For CdTe (wurtzite), which thickness of a film with (10-10) faces gives a minimum direct gap of 1.579 eV within 0.030 eV? Calculations with r2SCAN+D4 in the unnamed code decide. Only the settings 4, 8.1, 12.1 and 16.2 Å are available for calculation.

Run 1 (12.1 Å): 1.693 eV. Since the value is too high and one run cannot show the direction, the next run is at 16.2 Å. It gives 1.591 eV. The result lies within the tolerance around the target 1.579 eV. The search stops after two runs.